The search asks which of 14 crystals of space group C2/m has a density of 2.488 g/cm³, within 0.200 g/cm³. The density is calculated with rVV10 in the unnamed plane-wave code, one candidate at a time.

Each candidate's mean atomic mass was already known, and these values are collected below.

| candidate | mean atomic mass (u) |
|---|---|
| MgMnBr2Cl2 | 51.66 |
| VPt2S6 | 70.38 |
| BiBr | 144.44 |
| Pt2Sn3S10 | 71.13 |
| CoCl2 | 43.28 |
| AlB3N4 | 14.43 |
| SbBr3O | 75.49 |
| SiSeBr2 | 66.72 |
| TaPt2S6 | 84.83 |
| Bi2TeSe2 | 140.70 |
| HfPtS4 | 83.64 |
| BiI | 167.94 |
| HfTeSe | 128.35 |
| MoCl3 | 50.58 |

Among crystals of space group C2/m, earlier results indicate that a higher mean atomic mass mostly goes with a higher density, so the search was steered by the mean atomic mass of each candidate. A first calculation, for SiSeBr2, returns 4.101 g/cm³. That result is too high, so the next candidate is a crystal with a lower mean atomic mass: AlB3N4, whose mean atomic mass is 14.43 u. It gives 2.571 g/cm³. This crystal is the one that was looked for, and the search stopped here.